Search over strain along [0001] under uniaxial stress for a target volume per atom of CrSi2 (P6_422)

I wanted to find the strain along [0001] under uniaxial stress at which CrSi2 (P6_422) had a volume per atom of 11.51 Å³, to within 0.02 Å³, and ran rSCAN calculations in GPAW to find it. The calculations could only be run at -2.4, -1.2, 0, +1.2 and +2.4 %.

My first run was at 0 %. It gave 11.66 Å³. With the result too high, I used the fact that stretching a crystal usually gives it more volume to pick the side of the next step. −1.2 % gave 11.58 Å³. Drawing a straight line through the last two results put the target at roughly −2.3 %, so I ran the closest available setting, −2.4 %. It gave 11.51 Å³. That matched the target of 11.51 Å³ within the tolerance, so I stopped.